## A worked example: biaxial strain in the (001) plane and the mean nearest-neighbour distance of Li6ZnO4 (P4_2/nmc)

Our question: at what biaxial strain in the (001) plane does the mean nearest-neighbour distance of Li6ZnO4 (P4_2/nmc) reach 1.957 Å, within 0.001 Å? We answer it with PBE calculations in VASP. Our choice is limited to 0, +0.5, +1 and +1.5 %. Any other setting is outside what we can compute.

We start at 0 %. The result is 1.941 Å. So far the value is too low. Since stretching a crystal usually moves its atoms apart, the search moves to +1 %. That run gives 1.951 Å. A linear estimate from the last two runs puts the target near +1.60 %. We take the closest setting we have, +1.5 %. The result is 1.956 Å. That meets the tolerance. No further runs are needed.

Here is the full list of runs. The order is the order of calculation.

```
strain (%),mean nearest-neighbour distance (Å)
0,1.941
1,1.951
1.5,1.956
```